At which biaxial strain in the (001) plane does the band gap of ZrO2 (P4_2/nmc) reach 3.726 eV, to within 0.040 eV? We answer this with PBE calculations in VASP 6.6.1. We can run the calculations at -1.5, 0, +1.5 and +3 %, and at no other settings.

The first run, at 0 %, gives 4.018 eV. The value is above the target. Since one run gives no direction, we try -1.5 % next, which gives 4.151 eV.

A linear estimate from the last two runs puts the target near +3.3 %. We run at +3 %, the closest setting available, and get 3.449 eV. A straight line through the two latest results hits the target at about +1.2 %. The closest setting is +1.5 %, with a result of 3.728 eV. This meets the target of 3.726 eV within the tolerance, so no further runs are needed. In total the search took four runs.

All of the runs mentioned so far are collected below in the order they were made.

```
strain (%)	band gap (eV)
0	4.018
-1.5	4.151
3	3.449
1.5	3.728
```